The question is at which pressure the maximum zone-centre phonon frequency without LO shift of LiAlO2 (R-3m) reaches 719 cm⁻¹, within 1 cm⁻¹. I answered it with PBEsol calculations in Quantum ESPRESSO. Runs are limited to 0, 1.5, 3 and 4.5 GPa, and no other settings are available.

The first setting tried is 0 GPa, which gives 715 cm⁻¹. That first value was too low, and because it came from the setting at the edge of the range, there's just one direction left to try. 3 GPa came next and gave 724 cm⁻¹.

The linear estimate from the last two runs is about 1.3 GPa. I used the nearest available setting, 1.5 GPa, and got 719 cm⁻¹. This one is inside the tolerance, which ends the search.